This search looks for the biaxial strain in the (0001) plane that gives Mg2ZnO3 (P-3m1) a density of 4.81 g/cm³ ± 0.01 g/cm³. The runs are made with rigid-ion Morse in LAMMPS. Results can be obtained at -2, -1, 0, +1 and +2 % only.

The search starts at 0 %. The result is 4.79 g/cm³.

So far the value is too low. It is known that stretching a crystal usually lowers its density. This points to −1 % as the next setting. The result is 4.85 g/cm³.

No setting meets the target. The target 4.81 g/cm³ falls between the results for −1 % and 0 %, which are neighbours. Both miss the tolerance. The nearer one is 0 %, at 4.79 g/cm³. Linear interpolation gives about −0.3 %.